### Finding the biaxial strain in the (001) plane at which Si3Ge (Cm) reaches a target volume per atom

At which biaxial strain in the (001) plane does the volume per atom of Si3Ge (Cm) reach 19.96 Å³, within 0.06 Å³? We answer this with PBEsol calculations in GPAW. The choice is limited to -3, -2, -1 and 0 %. A run at a setting in between is not possible.

The first setting is 0 %. It gives 20.77 Å³. With the value too high, and knowing that stretching a crystal usually gives it more volume, we choose −2 %. This run gives 20.13 Å³. By a straight line through the last two runs, the target lies near −2.5 %. The nearest setting is −3 %. It yields 19.82 Å³. So none of the available settings works. The results for the neighbours −3 % and −2 % enclose 19.96 Å³, yet both lie outside the tolerance. The nearer one is −3 %, with 19.82 Å³. A straight line through both results reaches 19.96 Å³ near −2.5 %.

The runs are summed up in the table that follows. They appear in the order in which they were made.

<table>
<tr><th>strain (%)</th><th>volume per atom (Å³)</th></tr>
<tr><td>0</td><td>20.77</td></tr>
<tr><td>−2</td><td>20.13</td></tr>
<tr><td>−3</td><td>19.82</td></tr>
</table>